Which of 16 crystals of three elements has an elastic constant C11 of 254.91 GPa, within 7.00 GPa? The elastic constant C11 is calculated with PBEsol+D3(BJ) in SIESTA, one candidate at a time.

Earlier calculations give the volume per atom of each candidate:

| candidate | volume per atom (Å³) |
|---|---|
| MgZnSe2 (P3m1) | 24.2 |
| Zn4SeS3 (P-43m) | 19.9 |
| Al2PN (P3m1) | 14.8 |
| Cd2HgSe3 (P3m1) | 27.3 |
| GaInSe2 (R3m) | 25.6 |
| Zn5Te2S3 (I-4m2) | 22.4 |
| HgCdSe2 (P-4m2) | 27.4 |
| GaInTe2 (R3m) | 30.8 |
| In2AsP (P-4m2) | 26.5 |
| In2SeS (R3m) | 26.7 |
| Zn4Te3Se (P-43m) | 26.5 |
| Zn2PBr (P3m1) | 22.5 |
| MgGeN2 (R3m) | 12.0 |
| MgCdTe2 (P-4m2) | 33.1 |
| MgZnSe2 (P6_3mc) | 24.1 |
| CdSnO3 (R32) | 12.9 |

The search is guided by earlier results for crystals of three elements, in which a larger volume per atom mostly came with a lower elastic constant C11. First, Zn2PBr is calculated. Result: 103.41 GPa. The result falls short of the target. Next comes MgGeN2, whose volume per atom is smaller at 12.0 Å³. Result: 256.12 GPa. With this result inside the tolerance, the crystal is identified and the search is complete after two runs.